## Locating the strain along [001] under uniaxial stress that gives Si14GeSn (P-42m) a chosen volume per atom

The aim is to find the strain along [001] under uniaxial stress at which the volume per atom of Si14GeSn (P-42m) reaches 21.18 Å³, to within 0.02 Å³. Calculations with r2SCAN in VASP are used for this. Calculations are restricted to 0, +1.5, +3 and +4.5 %, with no values in between.

The search starts at 0 %, which gives 21.03 Å³. With the result too low and given that stretching a crystal usually gives it more volume, the search moves to +3 %: 21.33 Å³. Drawing a straight line through the last two results gives about +1.5 %, so the next run is at +1.5 %, the nearest setting. It gives 21.18 Å³. That is close enough to 21.18 Å³, and the search finishes here.